Finding the share of Sc replaced by Al that gives ScInN2 (P2/m) the wanted volume per atom

The question is at which share of Sc replaced by Al the volume per atom of ScInN2 (P2/m) reaches 11.55 Å³, within 0.09 Å³. We answer it with PET-OMat-S calculations in UPET. We can only run the calculation at a fixed set of settings, namely 0, 33.3, 66.7 and 100 %.

So first we try 0 %. That gives 12.29 Å³. So the opening run was at the edge of the range, and it gave too high a value. There is no room to go further out, which means every remaining candidate is on one side. We take 66.7 % next and get 11.36 Å³. Somewhere between 0 % and 66.7 % the target must be reached, so we try 33.3 % next and get 11.80 Å³. Neither 33.3 % nor 66.7 % gives a result within the tolerance of the goal, even though 11.55 Å³ lies between them and they are neighbours. The closer one is 66.7 %, which gives 11.36 Å³. Interpolating linearly between the two results, we would expect to reach the target at about 52 %.